For ScS (rock salt), the question is which biaxial strain in the (110) plane gives a strain normal to the plane of 1.3 %, within 0.1 %. Calculations with PBEsol, run in VASP, are used to answer it. For this question, results exist at -1.5, -0.75, +0.75 and +1.5 % only.

A first calculation at +1.5 % yields -1.2 %. The value so far is too low. Since a crystal that is stretched in a plane usually gets thinner across it, the next setting to try is -0.75 %, which gives 0.6 %. The last two results, joined by a straight line, reach the target at about -1.63 %. Taking the nearest available setting, -1.5 %, gives 1.3 %. This is close enough to 1.3 % to stop, after three runs in total.